### Finding the thickness of a film with (11-20) faces that gives MgSiN2 (R3m) a chosen surface energy

For MgSiN2 (R3m) we are looking for the thickness of a film with (11-20) faces that gives a surface energy of 0.963 J/m², with a tolerance of 0.010 J/m². The calculations use PBE in GPAW 26.7.0. The list of possible settings is short: 4.6, 6.2, 7.7 and 9.3 Å. Nothing outside that list can be run.

First we try 6.2 Å. The result is 0.995 J/m². The value is above the target, and one point doesn't show us the direction. A second run at 4.6 Å gives 1.255 J/m². That step went the wrong way, so we go to the other side, to 9.3 Å. It gives 0.883 J/m². Since the results at 6.2 Å and 9.3 Å fall on opposite sides of the target, we go to 7.7 Å, between the two. That gives 0.967 J/m². That falls within the tolerance, so we are done.